Goal: find the pressure at which the lattice parameter b of CoNi2Si6 (Immm) reaches 5.369 Å, within 0.004 Å. Calculations with MACE-MPA-0 in MACE answer this. Runs are possible only at 0, 2.5, 5 and 10 GPa.

First run at 10 GPa gives 5.331 Å. Next run: 2.5 GPa, chosen because the value is too low and pressure usually shortens the lattice parameters. It gives 5.387 Å. A straight line through the last two runs reaches the target at about 4.9 GPa. The nearest available setting is 5 GPa, which gives 5.367 Å. Target reached within the tolerance after three runs, so no further runs are needed.